The task is to find a crystal among 13 films with (11-20) faces whose ionisation energy is 5.386 eV. A deviation of 0.070 eV is allowed. We calculate one candidate after another with LDA in CP2K 2026.2. The crystal structures were relaxed beforehand with PBEsol. The band gap of each candidate was calculated earlier. The next table gives these values.

```
candidate         crystal structure             film  band gap (eV)
CdTe(11-20)                wurtzite            4.6 Å           2.40
MgTe(11-20)                wurtzite            6.8 Å           2.57
In2CS(11-20)                    R3m            3.8 Å           1.00
ZnGeO3(11-20)                   R-3            7.5 Å           1.88
AgHF2(11-20)                   R-3m            3.7 Å           2.26
MgGeN2(11-20)                   R3m            8.0 Å           0.68
Si2Ge3Sn(11-20)                P3m1  4.1 Å, H-capped           2.05
In3AsP2(11-20)                 P3m1           10.5 Å           0.86
AlInSbN(11-20)                 P3m1            3.9 Å           1.46
ZrSiC2(11-20)                   R3m            6.6 Å           0.69
GaInCu2O4(11-20)              P-3m1            4.7 Å           0.26
SiPbC2(11-20)                  P3m1            6.8 Å           0.24
AlIn2Sb2P(11-20)               P3m1            6.5 Å           0.38
```

Earlier results for films with (11-20) faces show a trend. Those with a larger band gap mostly have a higher ionisation energy. We use this to choose the next candidate. The first calculation is for GaInCu2O4(11-20). It gives 5.044 eV. The result is below the target. The next candidate should have a larger band gap. We take MgGeN2(11-20), whose band gap is 0.68 eV. It gives 5.213 eV. The last two results give a linear estimate. The target should lie at a band gap of about 1.11 eV. Among those left, In2CS(11-20) is closest at 1.00 eV. It yields 5.417 eV. This crystal meets the tolerance. The search ends after three runs.